### Searching crystals that contain nickel for a target formation energy

We sought to identify which of 13 crystals that contain nickel has a formation energy of -0.744 eV/atom, to within 0.020 eV/atom, by calculating the formation energy of one candidate at a time with PBE in GPAW 26.7.0. The mean atomic mass, which is already known for every candidate, is listed below.

| candidate | structure | mean atomic mass (u) |
|---|---|---|
| Ni3Sn2Sb2 | C2/m | 93.86 |
| Fe3NiO4 | Pm-3m | 36.28 |
| Zr2ZnNi2Ge | Amm2 | 72.97 |
| TiAlCoNi | P4mm | 48.12 |
| VNiPt | Imm2 | 101.57 |
| MnNi5Pd6 | P4/mmm | 82.24 |
| CoNiPdPt | P4mm | 104.78 |
| CoNi3Pt2 | C2/m | 104.20 |
| CoNiSi4 | Pmmn | 38.33 |
| Fe2Co3Ni2Pd | Pmm2 | 64.04 |
| Ni3PdSi4 | R3 | 49.35 |
| In2CoNiCu2 | P-6m2 | 79.06 |
| AlNi6Cu | P4/mmm | 55.34 |

In previous work on crystals that contain nickel, crystals with a higher mean atomic mass were found for the most part to have a higher formation energy. This observation informed the order in which candidates were examined. The search started with VNiPt, yielding -0.429 eV/atom. The result lies above the target. The next candidate, Zr2ZnNi2Ge, has a lower mean atomic mass (72.97 u) and gave -0.483 eV/atom. With the result above the target, the search moved to TiAlCoNi, whose mean atomic mass is lower at 48.12 u, and obtained -0.513 eV/atom. To lower the value, a candidate with a lower mean atomic mass was selected. Fe3NiO4, with 36.28 u, gave -0.743 eV/atom. The target is met by Fe3NiO4, with a value of -0.743 eV/atom, after four runs.